The question is at which biaxial strain in the (110) plane the mean nearest-neighbour distance of FeGe2 (I4/mcm) reaches 2.4752 Å, within 0.0030 Å. I answered it with PBEsol calculations in GPAW. The set of possible settings is fixed: -2, -1, 0, +1 and +2 %.

The first run is at +1 % and gives 2.5060 Å.

So far the value is too high. The next setting follows from the fact that stretching a crystal usually moves its atoms apart, which points to 0 %. Its result is 2.4910 Å.

A straight line through the last two runs reaches the target at about -1.1 %. The nearest available setting is -1 %, which gives 2.4762 Å.

With this result inside the tolerance, the search is complete after three runs.